Which of the crystals that contain molybdenum meets a target formation energy

Which of 12 crystals that contain molybdenum has a formation energy of -0.58 eV/atom, within 0.02 eV/atom? The formation energy is calculated with MACE-MPA-0+D3(BJ) in MACE, one candidate at a time.

The table lists the mean nearest-neighbour distance for each candidate, taken from earlier calculations.

| candidate | mean nearest-neighbour distance (Å) |
|---|---|
| MoSeS (R3m) | 2.45 |
| WMoS4 (P-6m2) | 2.41 |
| Mo4Te6SeS (Pm) | 2.62 |
| Mo3Se2S4 (Cm) | 2.43 |
| WMo3Se4S4 (Cm) | 2.45 |
| MoSnS4 (P-6m2) | 2.51 |
| Mo2TeSe3 (Imm2) | 2.57 |
| WMoSe4 (Pmma) | 2.53 |
| W4MoS10 (Cm) | 2.41 |
| W3MoSe4S4 (Pm) | 2.45 |
| MoTeSe (R3m) | 2.61 |
| W2MoSe2S4 (Cm) | 2.43 |

In earlier results for crystals that contain molybdenum, those with a larger mean nearest-neighbour distance mostly have a higher formation energy. The choice of candidate follows this trend.

The first candidate is WMoS4, with a formation energy of -0.97 eV/atom. Below the target. Next is Mo2TeSe3, whose mean nearest-neighbour distance is larger at 2.57 Å, giving -0.59 eV/atom. With this result, the crystal sought is found after two runs.